For Ga5InSbAs5 (P3m1), the biaxial strain in the (0001) plane is varied until the mean nearest-neighbour distance equals 2.4399 Å within 0.0020 Å. Each run is an LDA calculation in VASP. Calculations can be carried out for -2.4, -1.2, 0, +1.2 and +2.4 % only, and at no other setting.

At 0 %, the first result is 2.4625 Å. Stretching a crystal usually moves its atoms apart. With the value too high, this points to -1.2 % as the next setting. Result: 2.4539 Å. Drawing a straight line through the last two points puts the target near -3.2 %. The run at -2.4 %, the closest available setting, gives 2.4410 Å. The target of 2.4399 Å is met within tolerance, and the search stops here.

Runs described above, in the order in which they were made:

| strain (%) | mean nearest-neighbour distance (Å) |
|---|---|
| 0 | 2.4625 |
| -1.2 | 2.4539 |
| -2.4 | 2.4410 |